Finding the share of Ga replaced by In that gives AlGa3O6 (R3) its target elastic constant C11

Goal: find the share of Ga replaced by In at which the elastic constant C11 of AlGa3O6 (R3) reaches 326.9 GPa, within 4.0 GPa. We run SevenNet-0 calculations in SevenNet. The setup allows runs at 0, 33.3, 66.7 and 100 % and at no other settings.

The run at 100 % gives 278.1 GPa. Since the first run already uses an extreme setting and its value is too low, the search can only move one way. 33.3 % is next and gives 324.5 GPa. The result falls within the tolerance, and the search ends.